## A hunt through crystals of three elements for a given effective electron mass

There are 12 crystals of three elements to choose from. We want one with an effective electron mass of 0.952 mₑ, give or take 0.030 mₑ. Each candidate is calculated in turn with PBEsol in VASP. Earlier calculations supply one number per candidate: its band gap. The table gives these numbers.

```
candidate	band gap (eV)
B2SbP (P-4m2)	0.475
Na3VSe4 (I-43m)	0.540
MoPbO4 (I4_1/a)	2.533
Na2Si2O5 (I4_1/a)	4.057
CsCdP (P4/nmm)	0.353
Ca2Nb2O7 (C2/m)	4.043
ScGa3O6 (P-3m1)	2.377
Zn3Se2S (I-4m2)	1.436
B4AsP3 (R3m)	0.935
Mg3SbAs (P2/m)	0.353
Mg2SbCl (P3m1)	0.847
Na4LiF5 (R-3m)	6.405
```

Earlier results for crystals of three elements show a pattern. Those with a larger band gap mostly have a larger effective electron mass. This guides the choice of the next candidate.

1. We start with Ca2Nb2O7. The result is 2.365 mₑ.
2. Too high. CsCdP has a smaller band gap, namely 0.353 eV, so it comes next. It gives 0.263 mₑ.
3. A straight line through the last two results puts the target at a band gap of about 1.563 eV. Of the crystals left, Zn3Se2S comes closest, at 1.436 eV. It gives 0.115 mₑ.
4. The rule of thumb fails for Zn3Se2S. Its result lies further off. Clearly the band gap is not the only factor, so the search goes on. To bring the value up, we need a larger band gap. MoPbO4 has 2.533 eV and gives 0.960 mₑ.

This crystal is the one that was sought, and the search stops.